**Finding the pressure that gives Ta3VO10 (Pm) the wanted band gap**

The task here is to find the pressure at which Ta3VO10 (Pm) has a band gap of 2.93 eV, allowing 0.01 eV either way. The calculations use HSE06 in the unnamed code. Before these calculations, I relaxed the crystal structures with PBEsol. For this question, I am limited to 0, 2.5, 5 and 10 GPa.

A run at 0 GPa comes first, and it yields 2.91 eV.

My first run used a setting at the end of the range, and its value came out too low. Only settings on one side remain, so I try 2.5 GPa next, which gives 2.94 eV.

With this I have reached 2.93 eV within the tolerance, after two runs in all.

If I interpolate between the runs, the value of exactly 2.93 eV lies at about 1.67 GPa.